# Locating the strain along [010] under uniaxial stress that yields a desired transverse strain for CoB (Pnma)

At which strain along [010] under uniaxial stress does the transverse strain of CoB (Pnma) reach -0.8 %, within 0.1 %? We answer this with PBE calculations in GPAW. Only the settings -2.4, -1.2, +1.2 and +2.4 % are admissible for the calculations.

Starting from -1.2 %, the calculation gives 0.4 %. The value obtained so far is too high. It is known that a crystal that is stretched in one direction usually shrinks across it, so the search moves to +1.2 % and obtains -0.4 %. Drawing a straight line through the last two results points to about +2.4 %. The run at +2.4 %, closest to this, gives -0.8 %. The search is complete after three runs, since this value matches the target within the tolerance.